# Searching among crystals of space group P-3m1 that contain oxygen for a prescribed minimum direct gap

This section follows a search among 10 crystals of space group P-3m1 that contain oxygen for a minimum direct gap of 1.2 eV, within 0.1 eV, in which the candidates are calculated one at a time with LDA in GPAW 26.7.0. The geometries on which these values rest were obtained earlier by relaxation with PBEsol.

The table below lists the mean atomic mass, already known, for each of the candidates.

| candidate | mean atomic mass (u) |
|---|---|
| La2O3 | 65.2 |
| Ce2TiO6 | 47.1 |
| Sr3HfTi2O9 | 45.4 |
| Y2O3 | 45.2 |
| K3NaS2O8 | 23.7 |
| ScAl2InO6 | 31.0 |
| ScGaCu2O4 | 38.2 |
| YAl2InO6 | 35.4 |
| BaNa2MgP2O8 | 28.4 |
| Nb2SnO6 | 44.5 |

Earlier results for crystals of space group P-3m1 that contain oxygen show that those with a higher mean atomic mass mostly have a smaller minimum direct gap. This guides the choice among the candidates.

1. Taking K3NaS2O8 as the first candidate, we obtain a minimum direct gap of 5.4 eV.
2. To bring the result down, a crystal with a higher mean atomic mass is chosen, namely Ce2TiO6 at 47.1 u, and it yields 1.1 eV.

This meets the target 1.2 eV within the tolerance, and the search among the crystals concludes after two runs.